### Which biaxial strain in the (10-10) plane gives SrAlGeH (P3m1) the wanted mean nearest-neighbour distance

Problem: at which biaxial strain in the (10-10) plane does the mean nearest-neighbour distance of SrAlGeH (P3m1) reach 2.1232 Å, within 0.0005 Å? I answer this with PBEsol calculations in VASP. I can only carry out calculations at -1, 0, +1 and +2 % and at no other setting.

The first run, at -1 %, gives 2.1146 Å.

0 % is the next setting I try, because the value is too low and stretching a crystal usually moves its atoms apart. It yields 2.1217 Å.

The direction was right, the step too small, so I try +1 % further on, which gives 2.1229 Å.

I am now within the tolerance of the target and stop after three runs.